# Screening crystals of three elements for a target band gap

Which of these 12 crystals of three elements has a band gap of 2.55 eV, within 0.20 eV? We calculate the band gap one candidate at a time, using r2SCAN in VASP 6.6.1.

For every candidate, the mean atomic mass is known in advance. It is given below.

| candidate | structure | mean atomic mass (u) |
|---|---|---|
| CrAuI2 | R-3m | 125.69 |
| KTaO3 | R-3m | 53.61 |
| Al5HO8 | P6_3mc | 18.85 |
| Al2GaSb3 | Imm2 | 81.49 |
| Cs2VO2 | I4/mmm | 69.75 |
| BaTiO3 | Amm2 | 46.64 |
| NaCdI3 | cubic perovskite | 103.22 |
| BeH2O2 | P2_12_12_1 | 8.61 |
| B2BiSb | P-4m2 | 88.09 |
| Ga3AlAs4 | Amm2 | 66.98 |
| AlGaBi2 | P-4m2 | 128.67 |
| Ga4SbP3 | P-4m2 | 61.70 |

For crystals of three elements, earlier results show a trend: those with a higher mean atomic mass mostly have a smaller band gap. The search uses this.

Start: Al2GaSb3, with a band gap of 1.06 eV. Too low. We choose KTaO3, with a lower mean atomic mass of 53.61 u. It gives 0.56 eV. The result for KTaO3 moved away from the target, against the rule of thumb. The mean atomic mass does not decide alone. The search continues. Since we are below the target, we look for a lower mean atomic mass. For Al5HO8 it is 18.85 u, and the result is 5.97 eV. The last two results, on a straight line, point to a mean atomic mass of about 40.82 u. BaTiO3 (46.64 u) is nearest and gives 2.52 eV. This crystal fits the target 2.55 eV. The search ends here, after four runs.